# Selecting among crystals that contain magnesium a crystal with a prescribed minimum direct gap

Among 13 crystals that contain magnesium, one is sought whose minimum direct gap equals 3.003 eV within 0.300 eV. The candidates are calculated one after the other with GLLB-SC in GPAW. The geometries used here come from a relaxation carried out beforehand with PBE. The mean atomic mass is known for every candidate and is given in the following table.

```json
[
  {"candidate": "BaMg2Sb2", "structure": "P-3m1", "mean atomic mass (u)": 86},
  {"candidate": "CaMgF4", "structure": "P4/mmm", "mean atomic mass (u)": 23},
  {"candidate": "MgSiSb2", "structure": "Pna2_1", "mean atomic mass (u)": 74},
  {"candidate": "Mg2ZrTiS6", "structure": "R3", "mean atomic mass (u)": 38},
  {"candidate": "MgZn3S4", "structure": "P3m1", "mean atomic mass (u)": 44},
  {"candidate": "MgSnP2", "structure": "I-42d", "mean atomic mass (u)": 51},
  {"candidate": "MgZn3O4", "structure": "Cm", "mean atomic mass (u)": 36},
  {"candidate": "MgTe", "structure": "wurtzite", "mean atomic mass (u)": 76},
  {"candidate": "Sr2MgB2O6", "structure": "C2/m", "mean atomic mass (u)": 29},
  {"candidate": "MgZnO2", "structure": "P-4m2", "mean atomic mass (u)": 30},
  {"candidate": "MgH2SeO5", "structure": "C2/c", "mean atomic mass (u)": 21},
  {"candidate": "Ca2Mg4Bi3Sb", "structure": "Cm", "mean atomic mass (u)": 93},
  {"candidate": "Mg2ZnCdO4", "structure": "P4mm", "mean atomic mass (u)": 36}
]
```

Among crystals that contain magnesium, the minimum direct gap has in earlier results mostly fallen as the mean atomic mass rises, and the search is guided accordingly.

The first crystal calculated is MgZnO2, with a result of 4.195 eV. The value is too high. Taking Mg2ZrTiS6 next, whose mean atomic mass is 38 u and thus higher, gives 2.365 eV. To raise the result, the search moves to a lower mean atomic mass: MgZn3O4, with 36 u, gives 3.130 eV. This crystal is therefore the one sought, and the search ends.